At which biaxial strain in the (001) plane does the in-plane stress of Ti5Mo2C3N4 (Cm) reach −19.84 GPa, within 2.00 GPa? Calculations with PBEsol in Quantum ESPRESSO 7.5 answer this. Calculations can be done at -3, -1.5, +1.5 and +3 % and at no other setting.

The first run, at +1.5 %, gives 8.18 GPa. It is known that more stretching needs more tensile stress. With the current value too high, the search continues at −3 %, which yields −19.20 GPa. The result lies close enough to −19.84 GPa, so the search stops after two runs.